Which of the crystals of space group Pmm2 has the wanted density

The task is to find a crystal with a density of 9.47 g/cm³, within 0.30 g/cm³, among 16 crystals of space group Pmm2. Each candidate is calculated separately with WC in SIESTA. For each candidate, the mean atomic mass is known in advance, as listed below.

| candidate | mean atomic mass (u) |
|---|---|
| CsGaSeO | 74 |
| SnPb3Se2S2 | 120 |
| HfNbW2C4 | 86 |
| ZrTi3Si2Ge2 | 55 |
| Ag3Au3Sn2 | 144 |
| InSbAsP | 86 |
| ZnAg6Si | 93 |
| TiNbGe2 | 72 |
| CdHgTeSe | 130 |
| GaIn3As3N | 82 |
| Sc3GaN4 | 33 |
| Zn4TeSe2S | 72 |
| Ga2In2AsP3 | 67 |
| Nb2WMo | 116 |
| NbW2MoC4 | 76 |
| SnPb3Se4 | 132 |

Earlier work on crystals of space group Pmm2 shows a common tendency. Those with the higher mean atomic mass mostly also have the higher density. The next candidate is chosen with this in mind.

Starting with Zn4TeSe2S, we obtain 5.14 g/cm³. Too low a result points to a crystal with a higher mean atomic mass. The choice is Nb2WMo, with 116 u. It yields 11.69 g/cm³. A linear estimate gives a mean atomic mass of about 101 u for the target. Of the candidates left, ZnAg6Si lies closest, at 93 u. It gives 9.45 g/cm³. The result falls within the tolerance around the target. This crystal is therefore the one looked for, found after three runs.